Identifying a crystal with a specified maximum zone-centre phonon frequency without LO shift among crystals of the NiAs type

Which of 14 crystals of the NiAs type has a maximum zone-centre phonon frequency without LO shift of 226.0 cm⁻¹, to within 10.0 cm⁻¹? To answer this, candidates are calculated one after another with PBEsol, using VASP 6.6.1.

Each candidate's mean atomic mass, known beforehand, is given in the following table.

| candidate | mean atomic mass (u) |
|---|---|
| PbTe | 167.4 |
| PtSn | 156.9 |
| TiN | 30.9 |
| CoAg | 83.4 |
| MoP | 63.5 |
| GaAs | 72.3 |
| TiBi | 128.4 |
| RhTe | 115.3 |
| NiTe | 93.1 |
| PdSe | 92.7 |
| PtBi | 202.0 |
| AlP | 29.0 |
| ZnSe | 72.2 |
| CdAu | 154.7 |

For crystals of the NiAs type, a higher mean atomic mass has mostly been accompanied by a lower maximum zone-centre phonon frequency without LO shift in earlier results. This relation is used to direct the search.

1. The first candidate is PtSn, whose maximum zone-centre phonon frequency without LO shift comes out as 190.8 cm⁻¹.
2. Because the result is too low, a candidate with a lower mean atomic mass followed, namely CdAu with 154.7 u. The calculated value is 175.3 cm⁻¹.
3. For CdAu, the rule of thumb did not hold: the result moved away from the target. Evidently more than the mean atomic mass is involved, and the search proceeds. Because the result is too low, a candidate with a lower mean atomic mass followed, namely TiBi with 128.4 u. The calculated value is 227.3 cm⁻¹.

The result matches the target of 226.0 cm⁻¹, so this is the crystal that was looked for.